### On the thickness of a film with (110) faces required for a given mean nearest-neighbour distance of AlPd (P2_13)

This problem asks for the thickness of a film with (110) faces that brings the mean nearest-neighbour distance of AlPd (P2_13) to 2.5450 Å, within 0.0030 Å. Each run is a MACE-MPA-0 calculation in MACE 0.3.16. Only the settings 3.4, 6.9, 10.3 and 13.7 Å are available for the runs.

At 10.3 Å, the first calculation yields 2.5505 Å. This value is too high. Since a single run does not show in which direction to move, a second run is made at 3.4 Å. It gives 2.4813 Å.

As the target lies between the results at 3.4 Å and 10.3 Å, a setting between them, 6.9 Å, is tried next. It gives 2.5431 Å. This result is acceptable within the tolerance, which ends the search.